### Matching a target density in ZrO2 (Pca2_1) through the biaxial strain in the (001) plane

To find the biaxial strain in the (001) plane at which the density of ZrO2 (Pca2_1) comes to 6.06 g/cm³ (within 0.01 g/cm³), I ran rigid-ion Morse calculations in LAMMPS. As for the grid, it covers -1.5, -1, -0.5 and 0 % and nothing in between, since no other settings could be run.

The first run, at 0 %, gives 5.98 g/cm³. Here the physics helps: stretching a crystal usually lowers its density. With the current value too low, the search moves to −0.5 %, giving 6.02 g/cm³. A straight line through the last two runs reaches the target at about −1.00 %. The nearest available setting is −1 %, which gives 6.06 g/cm³. That matches 6.06 g/cm³ within tolerance, so the search is done.

For reference, this table lists every run from the steps above, in order.

| strain (%) | density (g/cm³) |
|---|---|
| 0 | 5.98 |
| −0.5 | 6.02 |
| −1 | 6.06 |